### Dependence of the density of In4SiO8 (C2/m) on pressure

For In4SiO8 (C2/m), the pressure yielding a density of 7.0 g/cm³ to within 0.1 g/cm³ is sought. PET-OMAD-S calculations with UPET are used for this purpose. The search was confined to the discrete settings 0, 4, 8, 12 and 16 GPa.

An initial run at 0 GPa yields 6.1 g/cm³. Because pressure raises the density and the current value was too low, 8 GPa was chosen for the next run, giving 6.6 g/cm³. A straight line through the last two runs reaches the target at about 14.4 GPa. The nearest available setting, 16 GPa, gives 7.0 g/cm³. The tolerance is therefore satisfied, and the search was completed after three runs.